The strain along [0001] under uniaxial stress is varied until the transverse strain of Zn3Cd2Se2S3 (R3m) lies within 0.1 % of 0.4 %. The transverse strain is obtained with PBEsol in Quantum ESPRESSO 7.5. Only the settings -3, -1.5, +1.5 and +3 % are available for calculation.

Run 1 is at +3 % and gives -0.9 %. The last result was too low. The relevant physical fact is that a crystal that is stretched in one direction usually shrinks across it. Accordingly, +1.5 % was chosen next. This run gave -0.5 %.

From a straight line through the last two results, the target lies at about -1.9 %. The next run is at -1.5 % and gives 0.4 %. This result matches the target of 0.4 % within the tolerance. The search ends here, after three runs.

The following table gives every run described above, in the order of execution.

| strain (%) | transverse strain (%) |
|---|---|
| 3 | -0.9 |
| 1.5 | -0.5 |
| -1.5 | 0.4 |